To find which of 12 crystals that contain aluminium came to an effective hole mass of 0.23 mₑ, within 0.05 mₑ, candidates were calculated singly in Quantum ESPRESSO with WC. The crystal structures had been relaxed with PBE before these calculations. The minimum direct gap of each candidate, known from earlier calculations, was as follows.

| candidate | structure | minimum direct gap (eV) |
|---|---|---|
| AlB2AsP2 | P3m1 | 1.42 |
| AlInBN3 | P3m1 | 0.80 |
| Al4AsP3 | Amm2 | 1.33 |
| AlGa2AsP2 | P3m1 | 1.07 |
| AlTlH4 | C2/c | 1.39 |
| Al2O3 | C2/m | 4.57 |
| Al4As3P | Amm2 | 1.32 |
| AlIn2AsP2 | P3m1 | 0.40 |
| Sc2Al3BN6 | P3m1 | 2.18 |
| Al3AsP2 | Imm2 | 1.49 |
| Al4SbP3 | Amm2 | 0.44 |
| AlGaBN3 | P3m1 | 3.10 |

Among crystals that contain aluminium, a larger minimum direct gap had mostly gone with a larger effective hole mass in earlier results. The choice was guided by this.

First, AlB2AsP2 was taken, giving an effective hole mass of 0.34 mₑ. To bring the value down, Al4As3P was calculated next, its minimum direct gap being 1.32 eV and thus smaller. The result was 0.24 mₑ. The search ended here, since this was the crystal that had been sought.